This search varies the biaxial strain in the (001) plane for ReMo2 (Fmmm). The target in-plane stress is -5.5 GPa, within 1.0 GPa. Each run is a calculation with PBEsol in Quantum ESPRESSO 7.5. The available settings are -2, -1, +1 and +2 %. No other setting can be run.

Start at +2 %. The run gives 9.0 GPa. Result so far: too high. From physics, more stretching needs more tensile stress. The search therefore continues with +1 %, which gives 4.8 GPa. A straight line through the last two runs reaches the target at about -1.5 %. The nearest available setting is -1 %. It gives -5.2 GPa. The target -5.5 GPa is met within the tolerance. The search ends here.